Which of these 10 crystals that contain fluorine has a density of 4.778 g/cm³, within 0.090 g/cm³? The density is calculated with r2SCAN in VASP, one candidate at a time. The mean atomic mass is already known for every candidate and is listed below.

```
candidate,structure,mean atomic mass (u)
CsTiF3,cubic perovskite,47.6
CsSbF6,R-3,46.1
VTlAgF6,F-43m,53.0
PdF2,rutile,48.1
CsWN2F,P4/mmm,72.8
CsPbF3,R3c,79.4
K2SeOF4,Cmcm,31.1
NaCdF3,cubic perovskite,38.5
RbNiF3,cubic perovskite,40.2
FeF3,R-3c,28.2
```

Among crystals that contain fluorine, a higher mean atomic mass has mostly gone with a higher density in earlier results, and the search uses that as a guide. We start with K2SeOF4, which gives 3.204 g/cm³. Too low. We move to a higher mean atomic mass and try PdF2 (48.1 u), which gives 5.932 g/cm³. Drawing a straight line through the last two points, the target should sit near a mean atomic mass of 40.9 u. RbNiF3 is nearest among those left, with 40.2 u, and comes out at 4.995 g/cm³. A linear estimate from the last two results points to a mean atomic mass of about 38.4 u. The closest remaining candidate is NaCdF3, at 38.5 u, and it gives 3.831 g/cm³. This search comes up empty. The results from four runs and the selection rule put the wanted mean atomic mass between 38.5 u and 40.2 u, and no remaining candidate has a value in that span. For reference, the closest was RbNiF3 at 4.995 g/cm³.